Among 9 crystals of space group Fd-3m, I wanted one with a bulk modulus of 208.63 GPa, to within 7.00 GPa. The bulk modulus was calculated with PBEsol in the unnamed code for one candidate at a time.

I collected the formation energy of the candidates from earlier calculations in this table:

```
candidate  formation energy (eV/atom)
LiInTe2                       -0.5140
Lu2Ge2O7                      -2.6848
La2Zr2O7                      -3.5683
La2Mn2O7                      -2.5470
Y2Mn2O7                       -2.6955
In3Te4                        -0.2045
LiGa                          -0.3429
Sr2NF                         -1.9242
Lu2Zr2O7                      -3.4671
```

In earlier results for crystals of space group Fd-3m, the bulk modulus is mostly lower when the formation energy is higher. This trend guides the choice.

I began with La2Mn2O7 and got 188.51 GPa.

Too low. I moved to Y2Mn2O7, whose formation energy is lower at -2.6955 eV/atom, and got 210.28 GPa.

This crystal fits the target within the tolerance, and I stopped the search after two runs.